Finding the biaxial strain in the (001) plane that gives TaW6 (C2/m) the wanted volume per atom

We look for the biaxial strain in the (001) plane that gives TaW6 (C2/m) a volume per atom of 15.65 Å³, within 0.03 Å³. Each run is an EAM calculation in LAMMPS. Only the settings -3.6, -2.4, -1.2 and 0 % can be used for the runs.

First we calculate at -1.2 %. This gives 15.87 Å³.
The current value is too high. Because stretching a crystal usually gives it more volume, the next setting is -3.6 %. This run gives 15.46 Å³.
A straight line through the last two points crosses the target near -2.5 %. The closest setting we can run is -2.4 %. It gives 15.66 Å³.
This is close enough to 15.65 Å³. We stop after three runs.